### Finding the share of Hg replaced by Cd that gives HgTe (zinc blende) the wanted volume per atom

At what share of Hg replaced by Cd does HgTe (zinc blende) reach a volume per atom of 35.31 Å³, within 0.01 Å³? To find out, I run calculations with r2SCAN in the unnamed code. For reference, the settings that can be run are 0, 25, 50, 75 and 100 %. Values in between cannot be computed directly.

At 0 % the result is 35.51 Å³. The value from the first run, taken at an end of the range, was too high. The settings left to try all lie on the same side of it. Of these, 25 % is next, with a result of 35.46 Å³. The last step went the right way but not far enough, so the next run is at 50 %. It gives 35.37 Å³. A straight line through the last two runs reaches the target at about 67 %. The nearest available setting is 75 %, which gives 35.31 Å³. With this result inside the tolerance, the search is complete after four runs.